## Identification of a crystal with a specified maximum zone-centre phonon frequency without LO shift among crystals that contain rubidium

It is asked which of 14 crystals that contain rubidium has a maximum zone-centre phonon frequency without LO shift of 327.0 cm⁻¹, within 30.0 cm⁻¹. The maximum zone-centre phonon frequency without LO shift is calculated with r2SCAN in the unnamed code for one candidate at a time.

The table below lists the mean nearest-neighbour distance of the candidates, as obtained in earlier calculations.

```
candidate          structure  mean nearest-neighbour distance (Å)
RbInTe2               I4/mcm                                3.058
RbCuSe          half-Heusler                                3.050
CsRbPb2Br6            Pmn2_1                                3.103
RbGe2AsBr2             P-6m2                                2.995
RbPbI3      cubic perovskite                                3.430
RbCdF3      cubic perovskite                                2.391
RbAsF6                   R-3                                1.893
CsRbPb2Cl6            Pmn2_1                                2.953
RbCl               rock salt                                3.307
RbTaO3      cubic perovskite                                2.183
RbZnF3      cubic perovskite                                2.224
Rb3NbO8                I-42m                                1.862
RbAgSe          half-Heusler                                3.125
RbSeCF3               P2_1/c                                1.726
```

The selection makes use of the observation, from earlier results for crystals that contain rubidium, that a larger mean nearest-neighbour distance is mostly accompanied by a lower maximum zone-centre phonon frequency without LO shift.

As the first candidate, RbInTe2 is taken. Its maximum zone-centre phonon frequency without LO shift comes out as 185.5 cm⁻¹. This result is too low, so a crystal with a smaller mean nearest-neighbour distance is taken next: CsRbPb2Cl6, with a mean nearest-neighbour distance of 2.953 Å. It gives 225.1 cm⁻¹. To raise the result, a crystal with a smaller mean nearest-neighbour distance is required, and RbCdF3, with 2.391 Å, is selected. It gives 421.5 cm⁻¹. For a target of 327.0 cm⁻¹, the results and the rule of the search point to a mean nearest-neighbour distance between 2.391 Å and 2.953 Å. None of the candidates not yet computed has a mean nearest-neighbour distance in this range, and the search was therefore concluded after three runs. The closest result was that of RbCdF3, at 421.5 cm⁻¹.